The question was which biaxial strain in the (11-20) plane brings the in-plane stress of Ta2Al3C4 (P6_3/mmc) to 7.714 GPa, give or take 0.900 GPa. I answered it with r2SCAN runs in VASP. We can only run it at -2, -1, +1 and +2 %.

At −1 %, the result was −4.409 GPa. So far the value is too low. Since more stretching needs more tensile stress, the next setting should be +2 %. It gives 8.286 GPa. This lies within the tolerance of the target. The search took two runs. Between the runs, an interpolation puts exactly 7.714 GPa near +1.86 %.